Which of these 9 crystals of space group R32 that contain oxygen has a density of states near the Fermi level of 0.51 states/eV per atom, within 0.02 states/eV per atom? We calculate the density of states near the Fermi level one candidate at a time with PBE in SIESTA 5.4.2. For guidance we have the mean atomic mass of all candidates, as follows:

| candidate | mean atomic mass (u) |
|---|---|
| VInO3 | 42.75 |
| BaLaSn2O6 | 60.97 |
| CaHfRu2O6 | 51.67 |
| SrLaSn2O6 | 55.99 |
| LaSn2PbO6 | 67.95 |
| BaSc2NbO6 | 41.61 |
| LaTi2BiO6 | 53.96 |
| CaRu2SnO6 | 45.69 |
| CaLaSn2O6 | 51.24 |

We lean on earlier results for crystals of space group R32 that contain oxygen, in which a higher mean atomic mass mostly goes together with a lower density of states near the Fermi level.

The first candidate is CaRu2SnO6, and it gives 0.60 states/eV per atom. Too high. Going to a higher mean atomic mass, we tried CaHfRu2O6 (51.67 u) and got 0.50 states/eV per atom. So this is the crystal we were looking for, and the search ends after two runs.